Selection of a crystal with a prescribed minimum direct gap from crystals that contain silicon

This record addresses the following question: which of 10 crystals that contain silicon has a minimum direct gap of 0.9 eV, within 0.2 eV? The minimum direct gap is calculated for one candidate at a time with PBEsol in GPAW.

For reference, the volumes per atom of the candidates, taken from earlier calculations, are as follows.

```
candidate    structure  volume per atom (Å³)
SiGeSnN4    I2_12_12_1                 11.82
ZnCu2SiTe4         I-4                 25.94
Si3Ge            P-4m2                 20.76
SiO2              Pbcn                  7.81
SiGe        I2_12_12_1                 21.44
Si4Ge5Sn          Imm2                 22.66
SiSn        I2_12_12_1                 26.54
Si3Ge5            Pmm2                 21.81
Si3N4           P6_3/m                 10.56
Si5PbC6           P31m                 11.41
```

For crystals that contain silicon, earlier results indicate that volume per atom and minimum direct gap mostly move in opposite directions. Candidates with a larger volume per atom are therefore expected to have a smaller minimum direct gap. The first candidate is Si4Ge5Sn, with a minimum direct gap of 0.2 eV. Since the result is below target, Si3Ge is chosen for its smaller volume per atom of 20.76 Å³. It gives 0.5 eV. This result is too low. A crystal with a smaller volume per atom is therefore next. This is SiGeSnN4, with a volume per atom of 11.82 Å³. It gives 1.7 eV. After three runs, the search is complete and has not found the wanted crystal. The interval from 11.82 Å³ to 20.76 Å³ is where its volume per atom is expected to lie, judging by the results so far and the search rule, yet no remaining candidate falls inside it. The value closest to the aim of 0.9 eV was 0.5 eV, obtained for Si3Ge.